A search was undertaken among 9 crystals of space group P4_2/mnm for a refractive index of 1.89, within 0.03. Candidates are treated individually, with r2SCAN in the unnamed code.

Earlier calculations provide the band gap for every candidate, as set out in the following table.

| candidate | band gap (eV) |
|---|---|
| CdF2 | 3.572 |
| ZrO2 | 4.128 |
| ZnF2 | 4.278 |
| BeO | 8.086 |
| CaC2 | 2.247 |
| MgC2 | 2.905 |
| MgTe | 3.086 |
| TiO2 | 2.220 |
| MgF2 | 8.070 |

Earlier results for crystals of space group P4_2/mnm show that those with a larger band gap mostly have a lower refractive index, and this guides the choice of candidates.

The search started from BeO, for which the calculated refractive index is 1.70. The last result is too low, so a crystal with a smaller band gap was taken next: ZnF2, with a band gap of 4.278 eV. It gave 1.55. The outcome for ZnF2 departs from the rule of thumb, as it moved away from the target. This shows that band gap alone does not decide the matter. The search goes on. Because the result is too low, a candidate with a smaller band gap followed, namely CaC2 with 2.247 eV. The calculated value is 1.87. This crystal is therefore the one sought, and the search is concluded after three runs.